The product of resistivity and mean free path of CoSi2 (fluorite) was to be brought to 9.300 ×10⁻¹⁶ Ω m², within 0.010 ×10⁻¹⁶ Ω m², by choosing the pressure. Each run used r2SCAN in the unnamed plane-wave code. Runs were possible only at 0, 2, 4 and 8 GPa.

At 0 GPa, the first run gave 9.335 ×10⁻¹⁶ Ω m². An initial value above the target, obtained at the limit of the range, left settings on only one side to try. Next was 4 GPa: 9.223 ×10⁻¹⁶ Ω m². A linear estimate from the last two runs put the target near 1.3 GPa. The run at 2 GPa, the closest setting available, gave 9.277 ×10⁻¹⁶ Ω m². The target, 9.300 ×10⁻¹⁶ Ω m², was bracketed by 0 GPa and 2 GPa but not reached within the tolerance by either. Of the two, 2 GPa was closer and gave 9.277 ×10⁻¹⁶ Ω m². On a straight line between the results, the target fell at about 1.2 GPa.